The aim was to find the thickness of a film with (001) faces at which the band gap of SrS (rock salt) reached 3.604 eV, within 0.006 eV. This was answered with HSE06@PBE calculations in GPAW 26.7.0. Relaxation of the structures had been done with PBEsol, ahead of the calculations listed here. The set of settings was fixed in advance at 9, 12, 14.9 and 17.9 Å, so runs could be made at these values only.

The run at 17.9 Å came first and gave 3.480 eV. With the first run already at the end of the available settings and its result too low, only one side was left to search. The run at 12 Å followed and gave 3.543 eV. Still short of the target after a step in the right direction, the search continued to 9 Å. It gave 3.607 eV. This was within the tolerance, and the search ended after three runs.